**Finding the pressure that sets the volume per atom of Hf3Nb3C4 (P3m1)**

Worked exercise: using r2SCAN in VASP, determine the pressure for which the volume per atom of Hf3Nb3C4 (P3m1) equals 14.07 Å³ to within 0.03 Å³. The calculations can be carried out only at the following settings: 0, 2.5, 5 and 7.5 GPa.

We begin at 0 GPa and obtain 14.25 Å³. As the current value is too high and pressure lowers the volume per atom, the search moves to 5 GPa. This gives 13.87 Å³. Drawing a straight line through the two most recent results, we expect the target near 2.4 GPa. We therefore run at 2.5 GPa, the closest setting to hand, and obtain 14.06 Å³. The value is now close enough to 14.07 Å³, and no further runs are needed.

For reference, the following table gathers every run made in this exercise, in the order performed.

| pressure (GPa) | volume per atom (Å³) |
|---|---|
| 0 | 14.25 |
| 5 | 13.87 |
| 2.5 | 14.06 |